Finding the thickness of a film with (10-10) faces that gives Al6CuPt2 (P-3m1) a chosen density of states near the Fermi level

The target is a density of states near the Fermi level of 0.411 states/eV per atom for Al6CuPt2 (P-3m1), within 0.002 states/eV per atom, and the variable to adjust is the thickness of a film with (10-10) faces. Each run was a calculation with PBEsol in VASP 6.6.1. All structures had first been relaxed with PBE, and these relaxed structures were then used for the calculations. The calculations were limited to the settings 3.6, 7.2, 10.8 and 14.3 Å. Any answer therefore refers to one of these values rather than to a point in between.

I started at 3.6 Å, which gives 0.622 states/eV per atom.

The first run used the setting at one end of the available range, and the value it gave was too high. This meant that only the settings on one side of it were left to try, so the next run used 7.2 Å, which gave 0.442 states/eV per atom.

The change was in the right direction but too small, so a run was made further along at 10.8 Å, giving 0.412 states/eV per atom.

The result at 10.8 Å, 0.412 states/eV per atom, meets the target of 0.411 states/eV per atom, and the search was complete after three runs.